Finding the strain along [11-20] under uniaxial stress that gives YCo5 (P6/mmm) the wanted density

For YCo5 (P6/mmm) I looked for the strain along [11-20] under uniaxial stress that gives a density of 7.689 g/cm³, accepting a deviation of up to 0.005 g/cm³. The calculations were done with SevenNet-0 in SevenNet 0.13.0. My runs are limited to -2, -1, 0, +1 and +2 %.

At 0 % the result is 7.667 g/cm³. Status: the value is too low. From physics, stretching a crystal usually lowers its density. I therefore ran -2 % next, which returned 7.712 g/cm³. A straight line through the last two runs reaches the target at about -1.0 %. The nearest available setting is -1 %, which gives 7.690 g/cm³. This value is acceptable, and I stopped the search.